I want to find the biaxial strain in the (10-10) plane at which ZnO (wurtzite) has a strain normal to the plane of -2.0 %, within 0.2 %. For this, I run HSE06 calculations in VASP 6.6.1. My calculations are restricted to the settings -2.4, -1.2, +1.2 and +2.4 %, so I cannot evaluate any value in between.

The first run, at +1.2 %, gives -1.3 %. So far the value is too high. It is known that a crystal that is stretched in a plane usually gets thinner across it. I therefore choose +2.4 % as the next setting and obtain -2.5 %. I stop here with no setting inside the tolerance. The results for the adjacent settings +1.2 % and +2.4 % lie on either side of -2.0 %. Of these, +2.4 % comes closer, at -2.5 %. Interpolating linearly between them, I would expect the target at about +1.9 %.